The aim here is to find the biaxial strain in the (010) plane at which TiAl4Mo (Amm2) has a strain normal to the plane of −2.1 %, to within 0.2 %, using PET-OMat-S in UPET. We can run calculations at -2, -1, +1 and +2 %, and at no other settings.

We start at −1 %, which gives 1.3 %. It is well established that a crystal that is stretched in a plane usually gets thinner across it. With the current value too high, the sensible next choice is +2 %, and it yields −2.2 %. That is within the tolerance, so the search stops here.